Here is our question. At which strain along [110] under uniaxial stress does the uniaxial stress of TaAl2Ir (I-4m2) reach -3.356 GPa, within 0.600 GPa? We answer it with PBEsol calculations in VASP 6.6.1. Only the following settings can be chosen for a run: -2.4, -1.2, +1.2 and +2.4 %.

Let us start with +2.4 %. The result is 5.454 GPa. The current value is too high. Here the physics helps, since more stretching needs more tensile stress. The next setting is therefore -1.2 %. It gives -3.245 GPa. This value lies within the tolerance. The search ends after two runs.